We search 8 crystals of space group R3 for one whose effective electron mass equals 0.68 mₑ within 0.04 mₑ. Each candidate in turn gets a calculation with LDA in SIESTA 5.4.2. A relaxation with PBE precedes these calculations and supplies the structures. Earlier calculations provide the following values of the minimum direct gap for the candidates.

```
candidate,minimum direct gap (eV)
NaLiNb2O6,3.12
KLiTaNbO6,2.42
ZnCdSn2O6,1.06
TaNbAg2O6,1.95
Li2TaAsO6,2.96
NaLiTa2O6,3.16
Ga3In3WO12,1.97
NaLiTaNbO6,3.08
```

To choose among the candidates, the search uses what earlier results show for crystals of space group R3, namely that a larger minimum direct gap mostly comes with a larger effective electron mass.

1. A first calculation for NaLiTaNbO6 yields 1.31 mₑ.
2. Too high, so we pick a crystal with a smaller minimum direct gap, namely TaNbAg2O6 at 1.95 eV. It yields 0.80 mₑ.
3. Since the value is too high, we choose ZnCdSn2O6, with a smaller minimum direct gap of 1.06 eV. The calculation gives 0.15 mₑ.

The search ends here without a match. The results so far, together with the rule that guides the search, place the wanted crystal at a minimum direct gap between 1.06 eV and 1.95 eV, but none of the untried candidates falls in that range. The closest result is that of TaNbAg2O6, at 0.80 mₑ.